The goal is to find, among 11 films with (010) faces, one with an ionisation energy of 8.1 eV to within 0.1 eV. We compute the ionisation energy candidate by candidate, using PBE in CP2K 2026.2. For the structures, we used ones already relaxed with PBEsol, a separate method from the one used here. So we start from what earlier calculations give for the band gap of each candidate:

```
candidate         crystal structure                               film  band gap (eV)
Si3GeCl(010)                      –  13 Å, H-capped, Cl at the surface          0.665
ZrHfO4(010)                    Pmmn                              7.1 Å          3.579
Sb4Te3Se3(010)                 C2/m                              6.2 Å          0.000
SiO2(010)                    Pna2_1                              7.1 Å          4.280
SiGeO4(010)                      Pc                              7.1 Å          3.010
Mg2SnO4(010)                   Pbam                              4.9 Å          2.799
Hg2SeS(010)                      Cm                              6.4 Å          1.231
Y2Sc3N5(010)                   Immm                              4.7 Å          0.524
MnCd2S3(010)                   Imm2                             18.1 Å          0.792
Al2In3SbAs4(010)                 Cm                              8.5 Å          1.062
AlGaInN3(010)                    Cm                              9.7 Å          1.228
```

We can lean on earlier results here. For films with (010) faces, a larger band gap mostly comes with a higher ionisation energy.

1. The search opens with Si3GeCl(010), with an ionisation energy of 5.8 eV.
2. Below the target. Next is SiGeO4(010), whose band gap is larger at 3.010 eV, giving 8.0 eV.

This is the crystal that meets 8.1 eV, and we stop.